### Searching crystals that contain indium for a wanted band gap

We search 14 crystals that contain indium for a band gap of 0.80 eV, within 0.07 eV, and calculate the band gap for one candidate at a time with G0W0@PBE in VASP 6.6.1. For the geometry, we rely on a prior relaxation with PBEsol. The following table gives the mean atomic mass for each candidate, which is known before the search.

| candidate | structure | mean atomic mass (u) |
|---|---|---|
| AlGaInAs3 | P3m1 | 73 |
| SrLiIn3P4 | P-43m | 63 |
| AlIn3N4 | Pm | 53 |
| InCd2AgSe4 | I-42m | 95 |
| Y2InN3 | P-3m1 | 56 |
| Sc2AlInN4 | Pmmm | 36 |
| AlGaIn2P4 | P3m1 | 56 |
| LaAlInN3 | P3m1 | 54 |
| InB3N4 | P-43m | 25 |
| Al2In2SbP3 | Amm2 | 62 |
| AlGaIn2As4 | Pmm2 | 78 |
| Sc2AlInN4 | P-4m2 | 36 |
| Sc2GaInN4 | Pmm2 | 41 |
| YInN2 | P3m1 | 58 |

For crystals that contain indium, earlier results link a higher mean atomic mass to a smaller band gap in most cases, and this guides the choice. The first candidate is AlIn3N4, and its band gap is 0.92 eV. Because the result is too high, we move to a higher mean atomic mass and choose Y2InN3 (56 u). Its result is 1.92 eV. For Y2InN3, the result departs from the target, which the rule of thumb does not predict. Other factors besides the mean atomic mass play a role, so we continue. With the result above the target, we turn to a higher mean atomic mass. The candidate AlGaInAs3 has a mean atomic mass of 73 u and gives 0.90 eV. From a linear estimate based on the last two results, we expect the target near a mean atomic mass of 75 u. The nearest remaining candidate is AlGaIn2As4, at 78 u, which yields 0.93 eV. The result for AlGaIn2As4 moves away from the target, against the rule of thumb, so the mean atomic mass is not all that counts. We continue the search. Because the result is too high, we move to a higher mean atomic mass and choose InCd2AgSe4 (95 u). Its result is 0.83 eV. The search stops here, after five runs, because this crystal meets the target closely enough.